The target is a mean nearest-neighbour distance of 1.8280 Å, within 0.0300 Å, among 10 crystals that contain tantalum. Calculations with SevenNet-l3i5 in SevenNet 0.13.0 were done for one candidate at a time.

The table below gives the mean atomic mass of every candidate, which was known beforehand.

| candidate | structure | mean atomic mass (u) |
|---|---|---|
| TaNb3N4 | P-6m2 | 64.5 |
| Ta2NbPO10 | Pmm2 | 46.1 |
| Ta3NbC4 | Pm-3m | 85.5 |
| TaMo5 | P2/m | 110.1 |
| Ti2TaN3 | Immm | 53.1 |
| TaCrN2 | P4/mmm | 65.2 |
| Ta3WC4 | C2/m | 96.8 |
| TaAl2 | P6/mmm | 78.3 |
| Sr2TaGaO6 | P4/mbm | 52.2 |
| LiTaSiO5 | C2/c | 37.0 |

Previous results indicate that, for crystals that contain tantalum, those with a higher mean atomic mass tend to have a larger mean nearest-neighbour distance as well. I used this to select the candidates.

I began with Sr2TaGaO6, which gives 2.1113 Å.

As this is too high, a crystal with a lower mean atomic mass was needed, and LiTaSiO5, at 37.0 u, gives 1.7610 Å.

The last two results give a linear estimate of about 39.9 u for the mean atomic mass. Among those left, Ta2NbPO10 comes nearest at 46.1 u, and its result is 1.8287 Å.

As this falls within the tolerance, this crystal is the one sought, and no further crystals were examined.